### Searching among crystals that contain hafnium for a chosen density

Among 9 crystals that contain hafnium, I looked for one with a density of 6.510 g/cm³ within 0.300 g/cm³, calculating the density with MACE-MPA-0 in MACE for one candidate at a time.

For all candidates the mean atomic mass is available beforehand. I list it in the following table.

```
candidate	mean atomic mass (u)
ZrHf2Pb3O9 (P-3m1)	80.9
HfWTe2Se2 (P2/m)	129.2
Mg4ZrHfO8 (C2/m)	35.4
Hf3WO8 (Pmmm)	70.6
ZrHf2TiO8 (Imm2)	52.0
HfTa2CN2 (P-3m1)	96.7
Hf2Co3Si3Ge (Amm2)	76.7
Hf2TaC3 (I4/mmm)	95.7
HfTaSiC (R3m)	99.9
```

The choice of candidates was guided by earlier results for crystals that contain hafnium, in which a higher mean atomic mass was mostly accompanied by a higher density.

My first calculation was for Hf3WO8, giving 10.808 g/cm³.

That is too high. Moving to a lower mean atomic mass, I calculated Mg4ZrHfO8, whose mean atomic mass is 35.4 u, and found 4.847 g/cm³.

A linear estimate from the last two results places the target near a mean atomic mass of 45.2 u. The nearest remaining candidate is ZrHf2TiO8, with 52.0 u, which gave 6.983 g/cm³.

After three runs, the search ends without a match. The results so far, together with the rule that guided the search, place the wanted crystal at a mean atomic mass between 35.4 u and 52.0 u, yet none of the untried candidates falls in that interval. The closest value I obtained was 6.983 g/cm³, for ZrHf2TiO8.